Which of the crystals of four elements reaches the wanted elastic constant C13?

Among 8 crystals of four elements, we look for an elastic constant C13 of 82.75 GPa, within 0.50 GPa. One candidate at a time, PBEsol+U calculations in the unnamed code give the elastic constant C13.

Previous calculations supply the mean nearest-neighbour distance for all candidates. We list them here.

```
candidate    structure  mean nearest-neighbour distance (Å)
KLaZr2O6        P4/mmm                               2.2154
Ba2ZrSnO6       P4/mmm                               2.2368
Mg3Zn2CdO6        P31m                               1.9920
Mg3Zn2CdSe6       P31m                               2.5005
Ba2ZrHfO6       P4/mmm                               2.2541
HfTiPb2O6         P4mm                               2.0469
Ba2ZrTiO6       P4/mmm                               2.1718
KLaSn2O6        P4/mmm                               2.1833
```

Among crystals of four elements, a larger mean nearest-neighbour distance mostly goes with a lower elastic constant C13, according to earlier results. This guides which candidate we try.

For KLaZr2O6, the first candidate, we get 100.63 GPa. Too high, so we pick Ba2ZrHfO6, with a larger mean nearest-neighbour distance of 2.2541 Å, and get 82.69 GPa. The search therefore ends with this crystal as the one we are looking for.